**Search for a target elastic constant C13 among crystals of three elements**

The question is which of 8 crystals of three elements has an elastic constant C13 of 11 GPa, within 2 GPa. The elastic constant C13 is calculated with BLYP in SIESTA 5.4.2, one candidate at a time.

The candidates and their mean nearest-neighbour distance, as known from earlier calculations, are set out below.

```
candidate  structure  mean nearest-neighbour distance (Å)
CaZrP2          R-3m                                2.767
Al4AsP3          R3m                                2.433
Sc2PBr3       P4/mmm                                2.702
MgTiN2          P3m1                                2.057
Sc2PI3        P4/mmm                                2.884
MgZrN2          P3m1                                2.125
Cs2HI         P4/mbm                                3.343
Li4CdP2         R-3m                                2.552
```

The choice was guided by earlier results for crystals of three elements, in which a larger mean nearest-neighbour distance usually accompanied a lower elastic constant C13. Starting with Al4AsP3, the calculation gives an elastic constant C13 of 31 GPa. Since the value exceeds the target, the next candidate is CaZrP2, whose mean nearest-neighbour distance is larger at 2.767 Å. Its result is 45 GPa. For CaZrP2, the value went in the opposite direction to that expected, so the mean nearest-neighbour distance alone does not determine the outcome. As the value is above the target, Cs2HI is chosen next for its larger mean nearest-neighbour distance of 3.343 Å, and it gives 4 GPa. The value being too low, the search turns to Sc2PI3, which has a smaller mean nearest-neighbour distance (2.884 Å). Its calculated value is 11 GPa. This crystal is therefore the one that was sought, and the search ended there.